I looked for a crystal with an effective electron mass of 0.586 mₑ, within 0.010 mₑ, among 11 crystals of three elements, working through them one at a time with PBEsol in VASP 6.6.1.

The following table gives the band gap of all the candidates, as found in earlier calculations.

```
candidate,band gap (eV)
NbCuO3 (R-3c),0.3
MgGe3O4 (P2_1/m),1.1
Ba2BeO3 (Cmce),2.9
TaTl3Se4 (I-43m),2.0
Cu8SO3 (P-42m),0.7
TiSi3C4 (P-4m2),1.0
BaGe6N8 (Imm2),2.9
Sc3NO3 (R-3m),1.8
Tl3SbS3 (R3m),1.1
Zr3Ge3N8 (R-3m),1.1
K3Li5S4 (P-43m),2.7
```

Since earlier results for crystals of three elements show that a larger band gap mostly comes with a larger effective electron mass, I let this guide the choice.

The first candidate was MgGe3O4, with an effective electron mass of 0.440 mₑ. The value fell short, so I went on to TaTl3Se4, whose band gap of 2.0 eV is larger. It came out at 0.587 mₑ. This time the result was 0.587 mₑ for TaTl3Se4, close enough to 0.586 mₑ, and two runs had been enough.